Adjusting the biaxial strain in the (100) plane to give Zr4HfO10 (I4/m) a chosen minimum direct gap

The question here is at which biaxial strain in the (100) plane the minimum direct gap of Zr4HfO10 (I4/m) reaches 3.58 eV, within 0.01 eV. Calculations with PBE in CP2K 2026.2 answer it. Keep in mind that we can only run the calculations at 0, +0.5, +1 and +1.5 %, so the answer has to be one of those settings.

I started at 0 %, which gives 3.70 eV.

Starting at an extreme setting has a useful consequence here: the value was too high, so every remaining candidate lies on the same side. The next run used +1 % and returned 3.58 eV.

This is close enough to the target of 3.58 eV, and the search ends after two runs.